For PdTe2 (Pa-3), the pressure giving a maximum zone-centre phonon frequency without LO shift of 175 cm⁻¹ within 1 cm⁻¹ is located with PBEsol calculations in Quantum ESPRESSO. Calculations can be carried out only at 0, 1, 2, 3 and 4 GPa.

At 0 GPa, a value of 170 cm⁻¹ is obtained. The opening run at the outermost setting gave too low a value. The search was accordingly continued on the only side left, with 2 GPa, for which 180 cm⁻¹ was obtained.

The linear estimate based on the last two runs is 1.0 GPa. Taking the nearest available setting, 1 GPa, yields 175 cm⁻¹. This result lies within the tolerance of the target value, so no further runs were made.